This section searches 13 crystals of three elements for one whose mean nearest-neighbour distance is 1.9150 Å, within 0.0400 Å. Each candidate is calculated in turn with revPBE+D3(BJ) in CP2K. For every candidate, the mean atomic mass is known in advance. The values are as follows.

| candidate | structure | mean atomic mass (u) |
|---|---|---|
| AlInO3 | R3c | 38 |
| AlInO3 | P6_3/mmc | 38 |
| GeSn3C2 | P3m1 | 75 |
| Zn2As2O7 | C2/m | 36 |
| SrPbO2 | Pma2 | 82 |
| KNO2 | Cm | 21 |
| Mg3ZnO4 | Pm-3m | 25 |
| In2AsN | P-4m2 | 80 |
| Zn5TeSe4 | I-4m2 | 77 |
| Hg4Te3Se | P-43m | 158 |
| ZnGeP2 | I-42d | 50 |
| CsLiCl2 | P4/nmm | 53 |
| GaInO3 | R3c | 47 |

Among crystals of three elements, a higher mean atomic mass has mostly gone with a larger mean nearest-neighbour distance in earlier results, and the search uses this as a guide.

The first result is that of GaInO3: 1.9957 Å. The result is too high. Turning to a lower mean atomic mass, the next candidate is AlInO3 (R3c) (38 u), which gives 1.9375 Å. The search ends here, as this crystal is the one that was looked for.